The aim was to find the biaxial strain in the (100) plane at which the mean nearest-neighbour distance of Ga2SbAs (P-4m2) reached 2.561 Å, within 0.003 Å. Calculations with optB88-vdW in CP2K were used. Runs were possible only at -1.6, -0.8, 0 and +0.8 %.

The search started at 0 %, which gave 2.581 Å. The last value came out too high. As stretching a crystal usually moves its atoms apart, the appropriate side was clear, and -0.8 % produced 2.568 Å. The last two results, joined by a straight line, pointed to about -1.23 %. The nearest setting was -1.6 %, which gave 2.555 Å. No available setting satisfied the tolerance. The two neighbouring runs, -1.6 % and -0.8 %, enclosed 2.561 Å between them. The nearer result belonged to -1.6 % (2.555 Å), and linear interpolation indicated about -1.23 %.

The runs were carried out in the following order.

| strain (%) | mean nearest-neighbour distance (Å) |
|---|---|
| 0 | 2.581 |
| -0.8 | 2.568 |
| -1.6 | 2.555 |